The goal is a minimum direct gap of 1.640 eV for AlIn2SbP2 (Imm2), within 0.007 eV. We look for the strain along [001] under uniaxial stress that gives it. The runs use PBE0@PBE in GPAW. All structures had already been relaxed with r2SCAN. The values here were calculated on those structures. There are runs at -1, 0, +1 and +2 %. Those are the only settings we can use.

First try: 0 %. That gives 1.598 eV.

The value is below the target. We do not yet know the direction, so the next run is at +2 %. That gives 1.507 eV.

The last two runs define a straight line. That line reaches the target around -0.9 %. So we go to -1 %, which gives 1.638 eV.

That is close enough to the target. The search took three runs.